**Matching a required bulk modulus within a set of crystals that contain bismuth**

Using MACE at the MACE-MPA-0+D3(BJ) level, I search 9 crystals that contain bismuth for a bulk modulus of 29 GPa, with a tolerance of 4 GPa, calculating one candidate at a time.

The mean nearest-neighbour distance of each candidate is known from earlier calculations and is listed in the table below.

<table>
<tr><th>candidate</th><th>mean nearest-neighbour distance (Å)</th></tr>
<tr><td>Al2In2Bi3P (Pmm2)</td><td>2.61</td></tr>
<tr><td>AlGaBi2O6 (R-3)</td><td>2.03</td></tr>
<tr><td>GaBiO3 (R32)</td><td>2.09</td></tr>
<tr><td>Bi2Sb2Te3Se3 (Pm)</td><td>2.94</td></tr>
<tr><td>ScBiSeO2 (I4mm)</td><td>2.36</td></tr>
<tr><td>Bi2SeS2 (P2/m)</td><td>2.80</td></tr>
<tr><td>BiSbTeSe2 (R3m)</td><td>2.91</td></tr>
<tr><td>BiSbTe3 (P2/m)</td><td>3.06</td></tr>
<tr><td>KBiS2 (R-3m)</td><td>2.92</td></tr>
</table>

Among crystals that contain bismuth, a larger mean nearest-neighbour distance has mostly gone with a lower bulk modulus in earlier results, and I rely on this to choose among the candidates.

I begin with Al2In2Bi3P and find a bulk modulus of 49 GPa.

The result exceeds the target. I therefore choose Bi2SeS2, whose mean nearest-neighbour distance is larger at 2.80 Å, and obtain 38 GPa.

The last two results, joined by a straight line, place the target at a mean nearest-neighbour distance of roughly 2.96 Å. I take Bi2Sb2Te3Se3, whose mean nearest-neighbour distance of 2.94 Å is closest, and obtain 31 GPa.

This crystal matches the target of 29 GPa within the tolerance, so it is the one I was looking for. The search took three runs.